Dependence of the lattice parameter c of SrCuAs (P6_3/mmc) on share of As replaced by Sn

To locate the share of As replaced by Sn that brings the lattice parameter c of SrCuAs (P6_3/mmc) to 8.481 Å (tolerance 0.006 Å), we carried out a series of PBEsol calculations with the unnamed code. Calculations are available only at the following settings: 0, 4.17, 6.25 and 12.5 %.

An initial calculation at 4.17 % yields 8.505 Å.

This lies above the target. A second run at 0 %, needed to determine the direction of change, yields 8.477 Å.

With the target of 8.481 Å reproduced within the tolerance, the search is complete.